The aim was to find which of 12 crystals of space group Imm2 had a Young's modulus of 241.5 GPa, within 10.0 GPa. The Young's modulus was calculated with PET-OMAD-S in UPET for one candidate at a time.

The table below gives the volume per atom of every candidate, as known from previous calculations.

```
candidate   volume per atom (Å³)
Si3GeC2                   13.075
Zr8Te3SeN8                16.002
AlGaBSb3                  24.806
Sc3GaInN5                 11.124
ZnCdHgS3                  22.923
Si4SnC5                   11.300
BaSrLi2P2                 23.230
MgZnW2N4                   9.726
NbW2Mo                    16.014
W4Si7Ge                   13.567
Mg3SeS2                   23.675
In3As2P                   27.257
```

Earlier work on crystals of space group Imm2 had shown a general tendency for a larger volume per atom to accompany a lower Young's modulus, and the search followed this tendency.

Mg3SeS2 was calculated first, and its Young's modulus was found to be 42.0 GPa. The value lay below the target, so the search moved to a smaller volume per atom. For Si3GeC2, with 13.075 Å³, the calculation gave 259.4 GPa. A linear estimate based on the last two results gave a volume per atom of about 13.948 Å³. The candidate W4Si7Ge, with 13.567 Å³, was closest and resulted in 392.9 GPa. For W4Si7Ge, the result moved in the wrong direction, so the volume per atom alone did not determine the outcome. Being too high, the result led to the choice of ZnCdHgS3, a crystal with a larger volume per atom of 22.923 Å³, which yielded 55.6 GPa. By a linear estimate from the two latest results, the target corresponds to a volume per atom of about 17.767 Å³. The closest remaining candidate, NbW2Mo at 16.014 Å³, yielded 246.8 GPa. This result identified the crystal that had been sought, after five runs.